## Which of the crystals that contain nickel has the Sommerfeld coefficient I was after

I searched 9 crystals that contain nickel for a Sommerfeld coefficient of 2.00 mJ/(K²·mol of atoms), with a tolerance of 0.20 mJ/(K²·mol of atoms), calculating one candidate at a time with PBEsol+DMFT in w2dynamics. All geometries had been relaxed with r2SCAN before I ran these calculations. The DMFT results are for the paramagnetic state at 600 K.

Earlier calculations give the maximum instantaneous d-shell moment of each candidate, listed in the table below.

| candidate | structure | max. instantaneous moment of a d shell (μB) |
|---|---|---|
| Ni3Ru | Cu3Au type | 1.6 |
| NiBiO3 | Imma | 1.4 |
| Ni5GeAs | P4/mmm | 1.0 |
| FeCo8Ni3 | P-31m | 2.4 |
| InNi | CsCl type | 0.9 |
| Al2NiAg | Heusler | 0.9 |
| Zr6Ga2Ni | P-62m | 1.1 |
| NbAl5Ni4 | P4/mmm | 1.7 |
| Ni4Si5Ge3 | P-43m | 1.0 |

In earlier results for crystals that contain nickel, the ones with a larger maximum instantaneous d-shell moment mostly had a larger Sommerfeld coefficient, which is what I used here. The first run, on Ni3Ru, gives 6.50 mJ/(K²·mol of atoms). Since the value is too high, the next choice is Ni5GeAs, whose maximum instantaneous d-shell moment is smaller at 1.0 μB. The result is 1.97 mJ/(K²·mol of atoms). That matches 2.00 mJ/(K²·mol of atoms), so this is the crystal I was after, found in two runs.